Which of these 13 crystals of three elements reaches a Fermi velocity of 8.632 ×10⁵ m/s, to within 0.300 ×10⁵ m/s? Candidates were calculated one by one, PBEsol in GPAW. Known mean nearest-neighbour distances from earlier calculations, per candidate:

| candidate | mean nearest-neighbour distance (Å) |
|---|---|
| ZrWN2 (R-3m) | 2.190 |
| TiTaAl2 (I4/mmm) | 2.802 |
| Co2IN (P-4m2) | 2.022 |
| KGaHg2 (F-43m) | 3.177 |
| HfTiGe2 (R-3m) | 2.602 |
| VMnAs2 (P-3m1) | 2.448 |
| Hf2VRh (P4/mmm) | 2.803 |
| CoWSi (half-Heusler) | 2.385 |
| CoNi2Mo (F-43m) | 2.465 |
| AlInBi2 (Amm2) | 3.028 |
| LuGaIn2 (P4/mmm) | 3.081 |
| FePd2Pt (Pmmm) | 2.670 |
| Ni2BiAs (P-6m2) | 2.466 |

Previous results for crystals of three elements say that a larger mean nearest-neighbour distance mostly means a higher Fermi velocity, at least within this group. The search relies on that. Co2IN first: 1.882 ×10⁵ m/s. Below target, so the next candidate has a larger mean nearest-neighbour distance: TiTaAl2 at 2.802 Å. It gives 4.355 ×10⁵ m/s. The result is too low. LuGaIn2, whose mean nearest-neighbour distance is 3.081 Å and so larger, gives 7.335 ×10⁵ m/s. Since the value is too low, a larger mean nearest-neighbour distance is needed. KGaHg2, with 3.177 Å, gives 8.749 ×10⁵ m/s. This crystal meets the target within the tolerance. Total: four runs.